Finding the biaxial strain in its plane that gives SnS2 (single layer) a target electron affinity

Task: find the biaxial strain in its plane at which the electron affinity of SnS2 (single layer) reaches 5.336 eV, within 0.009 eV. Each run calculates the electron affinity with PBE in VASP 6.6.1. Only the settings 0, +1, +2 and +4 % are available for runs.

At 0 %, the first calculation gives 5.233 eV. The first run used an end of the available range and gave a value below the target. Only settings on one side remain, so +1 % is run next. It gives 5.284 eV. The linear estimate from the last two runs is about +2.0 %. The next run uses the nearest available setting, +2 %, and gives 5.332 eV. This meets the target 5.336 eV within the tolerance. The search ends here, after three runs.